Among 10 films with (110) faces, one with an electron affinity of 3.870 eV within 0.100 eV is sought. Candidates are calculated one after another using PBE in GPAW. The mean nearest-neighbour distance of every candidate is known from earlier calculations and is given in the following table.

| candidate | crystal structure | film | mean nearest-neighbour distance (Å) |
|---|---|---|---|
| CaCl2(110) | fluorite | 9.4 Å | 2.763 |
| KNa2Cl3(110) | – | 8 Å, Na at the surface | 3.091 |
| Cd2As2O7(110) | C2/m | 11.1 Å | 1.818 |
| Ga2SbAs(110) | – | 8 Å, Sb at the surface | 2.498 |
| ScN(110) | rock salt | 9.6 Å | 2.121 |
| CdTe(110) | zinc blende | 11.7 Å | 2.815 |
| CdS(110) | zinc blende | 18.7 Å | 2.531 |
| AlAs(110) | zinc blende | 14.2 Å | 2.468 |
| KI(110) | CsCl type | 6.1 Å | 3.638 |
| RbKAu2(110) | Heusler | 5.8 Å | 3.368 |

Earlier results for films with (110) faces show that those with a larger mean nearest-neighbour distance mostly have a smaller electron affinity. This trend guides the choice of candidates.

For the first candidate, Cd2As2O7(110), the calculation gives 5.401 eV. This is too high, so a crystal with a larger mean nearest-neighbour distance is taken next: Ga2SbAs(110), whose mean nearest-neighbour distance is 2.498 Å. It gives 3.816 eV. This crystal is therefore the one sought, and the search ends.